At which shear strain between [1-100] and [11-20] does the minimum direct gap of LaAlO3 (R-3c) reach 5.23 eV? A deviation of 0.02 eV is allowed. The runs use HSE06 in VASP. The settings at which a calculation may be performed are restricted to 0, +1.2, +2.4 and +3.6 %.

At 0 %, the first run yields 5.55 eV. The first run used a setting at one end of the range. Its result was too high. Only settings on one side remain. The next run uses +2.4 %. It gives 5.22 eV. The target is met within the tolerance. That ends the search after two runs.